In this example we search 14 crystals of space group Imm2 for a mean nearest-neighbour distance of 2.056 Å, allowing 0.030 Å, and we calculate the mean nearest-neighbour distance of one candidate at a time with PBEsol in VASP 6.6.1.

The mean atomic mass of each candidate is known beforehand and is listed below.

| candidate | mean atomic mass (u) |
|---|---|
| Cu2SnTe3 | 104.77 |
| BaTi2PbO6 | 53.63 |
| MnZnCdSe3 | 78.27 |
| In2S3 | 65.16 |
| ZrHfS | 100.59 |
| Al5P3N2 | 25.58 |
| ZrSi4Ge5 | 56.67 |
| Hf3Ge3N8 | 61.82 |
| Sc2Ga2InN5 | 41.42 |
| GaSb3Te5Se | 115.20 |
| Mg7SeS6 | 31.53 |
| Ca3MgCdO5 | 33.69 |
| SiGeSn2Te8 | 113.24 |
| Zr2HfCN2 | 66.83 |

Since earlier results for crystals of space group Imm2 mostly pair a higher mean atomic mass with a larger mean nearest-neighbour distance, we can use the mean atomic mass to steer the search among these candidates.

Our first choice is GaSb3Te5Se, for which we obtain 3.001 Å. As the last result is too high, we pick Al5P3N2, whose mean atomic mass of 25.58 u is lower, and find 2.076 Å. This crystal thus meets the target of 2.056 Å within the tolerance, and the search is complete after two runs.